Among 10 crystals with the half-Heusler structure, we look for a lattice parameter a of 6.41 Å, allowing a tolerance of 0.05 Å. The lattice parameter a is computed with SevenNet-l3i5 in SevenNet 0.13.0, one candidate at a time.

The table below lists the known mean atomic mass of every candidate.

```
candidate  mean atomic mass (u)
AlInAu                   112.92
RbNaSe                    62.48
LuPtBi                   193.01
TiCoSi                    44.96
VCoSi                     45.99
TaCoSi                    89.32
MnCoSb                    78.54
PdPtSi                   109.86
NaAgO                     48.95
AlCoAg                    64.59
```

The choice of the next candidate follows a tendency seen in earlier results for crystals with the half-Heusler structure, where a higher mean atomic mass mostly goes with a larger lattice parameter a.

For AlCoAg, the first candidate, the lattice parameter a comes out as 5.93 Å. This is too low, so a crystal with a higher mean atomic mass comes next: TaCoSi, whose mean atomic mass is 89.32 u. It gives 5.66 Å. The result for TaCoSi moved away from the target, against the rule of thumb, so the mean atomic mass is not all that counts. The search continues. With the result below the target, we continue with AlInAu, whose mean atomic mass is higher at 112.92 u. It gives 6.40 Å. This crystal matches the target of 6.41 Å within the tolerance and is the one that was looked for.